The question is at which biaxial strain in the (0001) plane the density of CaGe2 (P6_3mc) reaches 4.18 g/cm³, to within 0.01 g/cm³. Calculations with UPET at the PET-MAD-S 1.6 level are used to answer it. Calculations are, however, available only at 0, +1, +2 and +3 %, so the answer must be drawn from these settings alone.

A first calculation at 0 % produces 4.36 g/cm³.
+2 % is the setting taken next. The reasoning is straightforward: the value is at present too high, and stretching a crystal usually lowers its density. At +2 % the calculation gives 4.24 g/cm³.
Drawing a straight line through the two most recent results, one expects the target at roughly +3.0 %. At +3 %, the nearest available setting, the value is 4.18 g/cm³.
The target of 4.18 g/cm³ is thereby met to within the tolerance, and the search stops here.

The runs described above are listed in the table below, in the order in which they were carried out.

| strain (%) | density (g/cm³) |
|---|---|
| 0 | 4.36 |
| 2 | 4.24 |
| 3 | 4.18 |